The goal is a volume per atom of 12.359 Å³, within 0.030 Å³, for CuRh (WC type). The setting to adjust is the biaxial strain in the (0001) plane, and each run uses SCAN in VASP. You may choose from -2, -1, 0, +1 and +2 %, and no other settings are possible.

A first calculation at 0 % yields 12.689 Å³. So far the result is too high, and it is known that stretching a crystal usually gives it more volume. The search therefore continues with -1 % and obtains 12.538 Å³. From a linear estimate based on the last two runs, the target lies near -2.2 %. The closest setting we can use is -2 %, giving 12.378 Å³. With this, the result is within the tolerance and we stop after three runs.